# ZrHf2TiO8 (P2): setting the density by adjusting the biaxial strain in the (001) plane

You wanted to know what biaxial strain in the (001) plane brings the density of ZrHf2TiO8 (P2) to 6.38 g/cm³, give or take 0.01 g/cm³. I ran PET-MAD-S 1.6 calculations in UPET to find out. The calculations can only be run at -2, -1, 0, +1 and +2 %.

Starting at 0 %, I obtained 6.42 g/cm³. So far the value had come out too high. As stretching a crystal usually lowers its density, the sensible next step was +2 %, and that run gave 6.33 g/cm³. A linear estimate from the last two points puts the target at roughly +0.9 %, so the next run was at +1 %, the closest available setting, giving 6.38 g/cm³. That falls within the tolerance, so no further runs were needed.

I've listed every run below in the order it was carried out.

| strain (%) | density (g/cm³) |
|---|---|
| 0 | 6.42 |
| 2 | 6.33 |
| 1 | 6.38 |